Which of 16 crystals of space group Cm gives an effective hole mass of 0.385 mₑ? We accept results within 0.040 mₑ. Calculations use PBE in VASP, one candidate at a time.

The band gap of every candidate is already known from earlier calculations. Here they are.

```
candidate       band gap (eV)
MgSn5O6                  1.18
Al6Sb5P                  0.97
Al6SbAsP4                0.68
Mg3Hg3Se5S               0.32
MgZn3Cd2Hg2Se8           0.42
Al2InSbAs2               0.58
Mg2Zn2H5F3               2.37
Si2GeSn3C6               1.07
AlGa7As5P3               0.74
Mg3Sn2PbSe3S3            0.58
Zn2Cd3Se3S2              0.85
MgZnCd2Te4               1.00
Zn3HgS4                  1.09
CdPbSeS                  1.27
Al4Sb2AsP                0.94
K6BiSbS8                 1.25
```

Earlier results for crystals of space group Cm show a trend. Those with a larger band gap mostly have a larger effective hole mass. We use this to guide the choice.

Candidate 1 is Al6Sb5P. It gives 0.196 mₑ.

Below target. The next choice is MgSn5O6, with a larger band gap of 1.18 eV. Its result is 1.060 mₑ.

The last two results suggest, by a straight line, a band gap of about 1.02 eV. Among those left, MgZnCd2Te4 is nearest with 1.00 eV. It yields 0.217 mₑ.

A straight line through the last two points hits the target near a band gap of 1.04 eV. The best remaining match is Si2GeSn3C6, at 1.07 eV. Its result is 0.362 mₑ.

This is the crystal the search was after. It took four runs to find it.